Using LDA calculations in CP2K 2026.2, one crystal at a time, we look among 9 crystals with the wurtzite structure for an elastic constant C33 of 111 GPa, within 4 GPa. The table below lists, for each candidate, the mean nearest-neighbour distance obtained in earlier calculations.

```
candidate,mean nearest-neighbour distance (Å)
AlP,2.3485
ZnTe,2.6079
AlN,1.8721
AlSb,2.6386
ZnS,2.2986
AlAs,2.4357
CdSe,2.6146
MgS,2.4406
ZnSe,2.4193
```

Earlier results for crystals with the wurtzite structure show that mean nearest-neighbour distance and elastic constant C33 mostly move in opposite directions, so that a larger mean nearest-neighbour distance tends to go with a smaller value of elastic constant C33. We use this to guide the choice among the candidates.

We start with AlAs, for which the calculation gives 155 GPa. This is too high, so we turn to a crystal with a larger mean nearest-neighbour distance: CdSe, whose mean nearest-neighbour distance is 2.6146 Å. It gives 91 GPa. Joining the last two results by a straight line, we expect the target near a mean nearest-neighbour distance of 2.5587 Å. The closest remaining candidate is ZnTe, at 2.6079 Å, which yields 109 GPa. The result meets the condition, so this is the crystal sought, found after three runs.